## Share of S replaced by Se needed to reach a target lattice parameter a in BiSbS3 (single layer)

We look for the share of S replaced by Se at which the lattice parameter a of BiSbS3 (single layer) equals 4.079 Å, allowing a tolerance of 0.007 Å. The answer comes from calculations with MACE-MPA-0 in MACE 0.3.16. For this question, results exist at 0, 33.3, 50, 83.3 and 100 % only.

Run one is made at 0 %. It gives 4.006 Å.

Run one used an extreme setting and fell short of the target. With only one direction left to try, 50 % came next and gave 4.075 Å.

This is close enough to 4.079 Å to stop, after two runs in total.